The question is which of these 14 crystals that contain gallium has a maximum zone-centre phonon frequency without LO shift of 359.69 cm⁻¹, within 20.00 cm⁻¹. The maximum zone-centre phonon frequency without LO shift is calculated with PET-MAD-S 1.6 in UPET, one candidate at a time. Here is the mean atomic mass for all candidates, which was known beforehand.

| candidate | structure | mean atomic mass (u) |
|---|---|---|
| Ga4In2Sb3N3 | Cm | 76.3 |
| AlGaIn4N6 | Cm | 53.3 |
| Ga4InAsP4 | R3m | 59.3 |
| LiGaPdCl6 | P-31c | 44.0 |
| GaBiN2 | P-4m2 | 76.7 |
| GaInSb2 | P3m1 | 107.0 |
| Na2Ga2Te3Se | Fmm2 | 80.9 |
| Li5GaTeN2 | P4/mmm | 28.9 |
| Al2GaSb2N | P3m1 | 63.5 |
| Al2Ga4As3N3 | P3m1 | 50.0 |
| Al4Ga2AsN5 | Cm | 32.7 |
| Ga6SbPSe4 | C2/m | 73.9 |
| Y4GaN5 | R-3m | 49.5 |
| NaGaF4 | R-3m | 28.1 |

The choice follows a trend seen in earlier results for crystals that contain gallium: those with a higher mean atomic mass mostly have a lower maximum zone-centre phonon frequency without LO shift.

First up is Li5GaTeN2. Its maximum zone-centre phonon frequency without LO shift comes out at 826.51 cm⁻¹. Too high. The next candidate is GaBiN2, whose mean atomic mass is higher at 76.7 u, and it gives 534.64 cm⁻¹. From the last two results, the linear estimate is a mean atomic mass of about 105.4 u. Among those left, GaInSb2 is nearest with 107.0 u. It gives 204.78 cm⁻¹. The last result lies below the target. Going to a lower mean atomic mass, the choice is Na2Ga2Te3Se with 80.9 u, giving 248.38 cm⁻¹. The closest we got was 248.38 cm⁻¹ for Na2Ga2Te3Se. Based on the computed values and the rule the search followed, the mean atomic mass we are looking for should lie between 76.7 u and 80.9 u. There is no untried candidate in that range, so the search stops here.